## Matching a wanted elastic constant C44 within a set of crystals that contain carbon

The search covered 12 crystals that contain carbon, and the aim was an elastic constant C44 of 167.1 GPa, within 7.0 GPa. The elastic constant C44 was obtained for each candidate in turn with MACE-MPA-0 in MACE 0.3.16. Values of the formation energy, known for each candidate from earlier work, are given in the table below.

```
candidate	formation energy (eV/atom)
SnCO4 (P4/nbm)	-1.1120
Hf3NbC4 (R-3m)	-0.9232
Zr2Hf2C3N (R3m)	-1.1940
Hf2TaNbC4 (P4/mmm)	-0.8364
Ta6AlSiC4 (P-6m2)	-0.5884
ZrVC2 (R3m)	-0.0973
HfTiWC2 (R3m)	-0.5831
Ti4AlAsC2 (P-6m2)	-0.8303
Ti2TaCN2 (P3m1)	-0.9834
Ti3C2N (P-3m1)	-1.1963
Nb2WCN2 (P3m1)	-0.5783
CuTeCN (R3m)	0.2442
```

In choosing among the candidates, use was made of earlier results for crystals that contain carbon: those with a higher formation energy had mostly shown a lower elastic constant C44.

A first calculation, for CuTeCN, gave an elastic constant C44 of 9.3 GPa. As the value was below the target, Ta6AlSiC4 was calculated next, having a lower formation energy, -0.5884 eV/atom. It gave 170.6 GPa. This crystal matched the target, and the search was complete after two runs.